We looked for the strain along [0001] under uniaxial stress at which GaN (wurtzite) has a band gap of 1.828 eV, to within 0.010 eV, using PBEsol in VASP. The possible settings were 0, +0.8, +1.6 and +2.4 %, and runs were restricted to these.

At 0 %, the first calculation gave 1.901 eV.

After the first run at the end of the range gave too high a value, the only settings left were on one side of it. We ran +0.8 % next. The result was 1.834 eV. With that, the target was met and the search was closed.